To identify which of 11 crystals that contain carbon reaches a Young's modulus of 342 GPa within 10 GPa, the Young's modulus is calculated candidate by candidate with PET-OMAD-S as implemented in UPET 0.3.1.

For each candidate, the formation energy obtained in earlier calculations is given in the table below.

```
candidate         formation energy (eV/atom)
HfRuWC (P-6m2)                        -0.283
Ge11C (Cm)                             0.194
VMoC2 (R-3m)                          -0.236
ZrNbCN (P4mm)                         -1.212
Hf5CN4 (I4/m)                         -1.798
Ta3Al4C6 (R-3m)                       -0.327
HfTi3WC5 (R3m)                        -0.764
Si6GeC7 (R3m)                         -0.171
TiSi2C3 (I-4m2)                       -0.115
Zr5CN4 (C2/m)                         -1.798
Ba2Ag2CS (P-6m2)                      -0.083
```

Earlier results indicate that, within crystals that contain carbon, the Young's modulus mostly falls as the formation energy rises: those with a higher formation energy have a lower Young's modulus. The search was directed on this basis.

The search is begun with HfRuWC, giving 267 GPa. To raise the result, a crystal with a lower formation energy is selected: HfTi3WC5 (-0.764 eV/atom). Its calculation yields 416 GPa. A linear estimate from the two most recent results suggests a formation energy of roughly -0.525 eV/atom. The closest candidate left is Ta3Al4C6, at -0.327 eV/atom, which yields 341 GPa. This crystal is therefore the one that was sought, and the search was concluded after three runs.